The question here is which of 8 crystals of space group P4/mmm that contain thallium has a density of states near the Fermi level of 0.442 states/eV per atom, within 0.004 states/eV per atom. We calculate the density of states near the Fermi level one candidate at a time with PBE in CP2K 2026.2.

For every candidate we already know the mean atomic mass, listed below.

| candidate | mean atomic mass (u) |
|---|---|
| InTlSeS | 108 |
| GaTlSeS | 96 |
| TlH2F | 56 |
| AlTlSeS | 86 |
| TlCuPb2O5 | 85 |
| TlCu4Se3 | 87 |
| AlTl3 | 160 |
| GaTlBi2 | 173 |

To choose the next candidate, we lean on earlier results for crystals of space group P4/mmm that contain thallium, which show that those with a higher mean atomic mass mostly have a higher density of states near the Fermi level.

Starting with TlH2F, the density of states near the Fermi level is 0.098 states/eV per atom.

With the value below the target, AlTl3 is tried next for its higher mean atomic mass of 160 u. The result is 0.444 states/eV per atom.

That settles it: this is the crystal we were looking for, found after two runs.